The question is which of 9 crystals that contain phosphorus has a density of 5.396 g/cm³, within 0.100 g/cm³. The density is calculated with PBEsol in VASP, one candidate at a time.

The search can draw on the mean atomic mass, which is known for every candidate:

\begin{tabular}{lr}
\hline
candidate & mean atomic mass (u) \\
\hline
Al2AsP (I-42d) & 40 \\
In4SbAsP2 (P1) & 90 \\
Hg2GeSnAs2P2 (C2) & 101 \\
AlGa4P5 (Imm2) & 46 \\
Ga4As2PN (P-42m) & 59 \\
Y2VPO8 (I-4m2) & 32 \\
BaPd2AsP (P4/mmm) & 91 \\
Zr4P3N (Pm-3m) & 59 \\
ScAlP2 (P3m1) & 33 \\
\hline
\end{tabular}

For crystals that contain phosphorus, earlier results link a higher mean atomic mass with a higher density in most cases, which indicates where to look next.

The search opens with AlGa4P5, at 3.792 g/cm³. With the result below the target, the search moves to a higher mean atomic mass and takes Ga4As2PN (59 u), which gives 5.241 g/cm³. This is too low, so a crystal with a higher mean atomic mass is next: In4SbAsP2, with 90 u. It gives 5.266 g/cm³. The value is too low, which points to a higher mean atomic mass. The next candidate, BaPd2AsP at 91 u, gives 7.285 g/cm³. At this point the search is closed without a result. Its guiding rule and the values obtained so far require mean atomic mass between 90 u and 91 u. The untried candidates all lie outside this window. The nearest computed value was In4SbAsP2's, at 5.266 g/cm³.